At which biaxial strain in the (100) plane does the volume per atom of Zn5Se3S2 (I-4m2) reach 22.55 Å³, within 0.03 Å³? Calculations with PBE in VASP are used to find out. The available settings are limited to 0, +0.5, +1 and +1.5 %.

At 0 %, the first result is 22.19 Å³. +0.5 % comes next, because the value is too low and stretching a crystal usually gives it more volume. This run gives 22.34 Å³.

Using a straight line through the two latest runs, the estimate is about +1.20 %. The nearest setting available is +1 %. Result: 22.49 Å³. The last step went the right way but not far enough, so the next run goes further, to +1.5 %. It gives 22.64 Å³. None of the available settings works. Results for +1 % and +1.5 % lie on either side of 22.55 Å³, and there is no setting in between. Of the two, +1 % is closer at 22.49 Å³, and a straight-line estimate reaches 22.55 Å³ at about +1.20 %.